The task is to find, among 9 gallium-doped crystals that contain nitrogen, a crystal whose maximum gap near the Fermi level is 3.01 eV, with a tolerance of 0.10 eV. Each candidate is calculated in turn using HSE06 in the unnamed code.

The table below lists the change in volume per atom of each candidate, taken from earlier calculations.

```
candidate	crystal structure	defect	change in volume (%)
Mg2InSbN4	Pmn2_1	Ga-doped, cell of 64 atoms	0.1
Zn3N2	Ia-3	Ga-doped, cell of 40 atoms	0.8
Mg3BN3	P6_3/mmc	Ga-doped, cell of 56 atoms	1.5
Al6C3N2	R-3m	Ga-doped, cell of 44 atoms	0.3
Y2C3N6	C2/m	Ga-doped, cell of 33 atoms	2.2
MgGeN2	Pna2_1	Ga-doped, cell of 32 atoms	0.9
ZnCN2	I-42d	Ga-doped, cell of 48 atoms	-0.3
CN	Pnnm	Ga-doped, cell of 64 atoms	3.4
BN	wurtzite	Ga-doped, cell of 72 atoms	2.3
```

Within gallium-doped crystals that contain nitrogen, earlier calculations suggest that a larger change in volume per atom usually comes with a larger maximum gap near the Fermi level. That tendency guides which candidate is tried next.

Starting with Ga-doped ZnCN2, we obtain a maximum gap near the Fermi level of 2.68 eV. That is too low, so the next candidate is a crystal with a larger change in volume per atom: Ga-doped Mg2InSbN4, whose change in volume per atom is 0.1 %. It gives 2.10 eV. With Ga-doped Mg2InSbN4 the value moved in the wrong direction, which shows that change in volume per atom does not decide everything. The search continues. As the result lies below the target, the next choice is Ga-doped Zn3N2, with a larger change in volume per atom of 0.8 %. It gives 0.68 eV. Here the rule of thumb fails, as Ga-doped Zn3N2 is further from the target. Since change in volume per atom is not all that counts, we proceed with the search. As the result lies below the target, the next choice is Ga-doped Y2C3N6, with a larger change in volume per atom of 2.2 %. It gives 2.97 eV. This crystal is therefore the one we were looking for, and no further candidates need checking.